From 13 films that contain niobium, find one with a density of states near the Fermi level of 0.52 states/eV per atom, to within 0.03 states/eV per atom. Candidates are calculated singly with LDA in GPAW 26.7.0.

From earlier calculations, the candidates have the mean nearest-neighbour distances shown in the table.

| candidate | crystal structure | film | mean nearest-neighbour distance (Å) |
|---|---|---|---|
| Nb2V3Si10(001) | – | 10 Å, Nb at the surface | 2.4721 |
| NbAlRu2(110) | P4/mmm | 6.5 Å | 2.5673 |
| NbNiSi(110) | half-Heusler | 7.9 Å | 2.3483 |
| TaNb2W3(100) | – | 10 Å, Ta at the surface | 2.6681 |
| TiNbGa2(110) | Pmmm | 11.4 Å | 2.7139 |
| Nb2W2Mo(100) | C2/m | 6.5 Å | 2.5876 |
| Hf3Nb2Ge10(001) | – | 9 Å, Nb at the surface | 2.5979 |
| Nb2W3Mo2(100) | C2/m | 4.9 Å | 2.6101 |
| Ta3Nb2(001) | C2/m | 5.1 Å | 2.6865 |
| Nb2GaC(10-10) | P6_3/mmc | 10.7 Å | 2.2694 |
| Ta2NbC3(10-10) | P-3m1 | 10.8 Å | 2.0962 |
| TiNbO4(100) | Cmmm | 13.1 Å | 1.8858 |
| Nb2NiW3(100) | – | 10 Å, Ni at the surface | 2.5950 |

Guide for the choice: in earlier results for films that contain niobium, the density of states near the Fermi level is mostly higher where the mean nearest-neighbour distance is larger. First comes Ta3Nb2(001). Its density of states near the Fermi level is 1.08 states/eV per atom. Above the target: a smaller mean nearest-neighbour distance is needed, and Nb2GaC(10-10), at 2.2694 Å, gives 0.54 states/eV per atom. That matches the target of 0.52 states/eV per atom, and the search stops after two runs.